Search over biaxial strain in the (0001) plane for a prescribed mean nearest-neighbour distance of GaP (wurtzite)

This section describes a search for the biaxial strain in the (0001) plane at which the calculated mean nearest-neighbour distance of GaP (wurtzite) equals 2.363 Å within 0.002 Å. All runs used PET-OMAD-S as implemented in UPET. Runs are available at -1.5, -0.75, 0, +0.75 and +1.5 % and at no other settings.

A calculation at 0 % gives a value of 2.352 Å. The current value is too low. As stretching a crystal usually moves its atoms apart, the appropriate next setting is +0.75 %, and this yields 2.364 Å. With the target of 2.363 Å now matched within the tolerance, the search ends after two runs. Interpolated between the calculated settings, the exact value 2.363 Å lies at approximately +0.688 %.